This report covers a search for the biaxial strain in the (0001) plane that gives Bi2Te3 (R-3m) a volume per atom of 33.414 Å³ within 0.050 Å³, based on LDA calculations in CP2K. No settings other than -1.6, -0.8, 0, +0.8 and +1.6 % can be run.

A first run at 0 % gives a value of 33.148 Å³. The result so far is too low, and stretching a crystal usually gives it more volume. On that basis the search continues with +0.8 %, which returns 33.382 Å³. This is within tolerance of the target, and the search ends.